# Finding a target density among crystals of three elements

The question was which of 9 crystals of three elements comes to a density of 5.79 g/cm³, within 0.30 g/cm³. I calculated the density one candidate at a time with SevenNet-0 in SevenNet 0.13.0. The table below lists the mean atomic mass of each candidate, which was already known.

```json
[
  {"candidate": "MnNi2Pt (P2/m)", "mean atomic mass (u)": 91.9},
  {"candidate": "CaSO4 (Cmcm)", "mean atomic mass (u)": 22.7},
  {"candidate": "AlInS3 (R3c)", "mean atomic mass (u)": 47.6},
  {"candidate": "HfTa3O8 (R-3)", "mean atomic mass (u)": 70.8},
  {"candidate": "CsTaTe3 (P6_3/mmc)", "mean atomic mass (u)": 139.3},
  {"candidate": "Pb7Se3S4 (R-3m)", "mean atomic mass (u)": 129.7},
  {"candidate": "TaNbN2 (Imm2)", "mean atomic mass (u)": 75.5},
  {"candidate": "Ge3SnSe4 (Cmmm)", "mean atomic mass (u)": 81.6},
  {"candidate": "BeNiO2 (P3m1)", "mean atomic mass (u)": 24.9}
]
```

The choice was guided by earlier results for crystals of three elements, where those with a higher mean atomic mass mostly also have a higher density.

The first candidate was Pb7Se3S4, with a density of 7.59 g/cm³. Since the result was above the target, I moved to Ge3SnSe4, with a lower mean atomic mass of 81.6 u, and got 5.59 g/cm³. That matches 5.79 g/cm³, so this crystal is the one the search was after.